### Finding the share of Ti replaced by Ge at which TiO2 (I4/mmm) attains a chosen mean nearest-neighbour distance

I sought the share of Ti replaced by Ge at which the mean nearest-neighbour distance of TiO2 (I4/mmm) reaches 1.8373 Å within 0.0040 Å, using LDA calculations in GPAW 26.7.0. Calculations can be carried out only at the following settings: 0, 25, 50, 75 and 100 %.

The first run, at 75 %, gave 1.7990 Å. The result is too low, but one point cannot show the direction of change, so I added a run at 100 %. This gave 1.7505 Å. From a linear estimate through the last two points, the target should lie at roughly 55 %. I chose 50 % as the nearest available setting, which gave 1.8106 Å. The last two runs, joined by a straight line, point to about 28 %. At 25 %, the closest available setting, I obtained 1.8163 Å. This step went the right way but fell short, so the next run used 0 %. It gave 1.8372 Å. This is close enough to 1.8373 Å to fall within the tolerance, so no further runs were needed.